**Tuning the mean nearest-neighbour distance of BaSrO2 (P-6m2) by share of Sr replaced by Ca**

Goal: find the share of Sr replaced by Ca that brings the mean nearest-neighbour distance of BaSrO2 (P-6m2) to 2.5474 Å, give or take 0.0060 Å. Method: rigid-ion Morse, code: LAMMPS. Runs are possible only at 0, 33.3, 66.7 and 100 %.

The first run, at 33.3 %, gives 2.5758 Å. Above target. To learn which way the value moves, we run at 100 % as well and obtain 2.5270 Å. The linear estimate from the two latest results is about 72 %. At 66.7 %, the nearest available setting, the result is 2.5442 Å. That meets the target of 2.5474 Å within the tolerance, so no further runs are needed.